The target is an effective hole mass of 0.436 mₑ, with a tolerance of 0.060 mₑ. There are 13 crystals that contain germanium to choose from. We calculate them one at a time, with LDA in CP2K. Here is a table of the band gap for all candidates. The values come from earlier calculations.

```
candidate,structure,band gap (eV)
Zn2SiGeP4,I-4,1.09
GeC5,P3m1,1.13
SiGe,wurtzite,0.40
Si13Ge,R3,0.51
ZrSi5Ge2C4,R3,0.58
Ge3SnO8,C2/m,1.57
Zn2SiGeAs4,Pc,0.64
Zn2GeTe3,P3m1,0.60
SiGe2SnO8,C2/m,2.03
SiGeSn6O16,Immm,1.28
Ge2Bi2Te5,P-3m1,0.38
SiGeSn2O8,Imm2,1.94
Mg2TiGeO6,R3,3.34
```

Earlier work on crystals that contain germanium gives us a hint. If the band gap is larger, the effective hole mass is mostly larger as well. We follow this hint when choosing.

Our first choice is Zn2SiGeAs4. For it we obtain 0.137 mₑ. This result is too low. So we pick a crystal with a larger band gap. We choose Zn2SiGeP4, whose band gap is 1.09 eV. It gives 0.268 mₑ. A linear estimate from the last two results places the target near a band gap of 1.67 eV. The closest remaining candidate is Ge3SnO8, at 1.57 eV, giving 1.376 mₑ. By a straight line through the last two points, the target lies near 1.16 eV in band gap. GeC5 (1.13 eV) is nearest and gives 0.470 mₑ. That is a match. The crystal meets the target of 0.436 mₑ, and the search ends after four runs.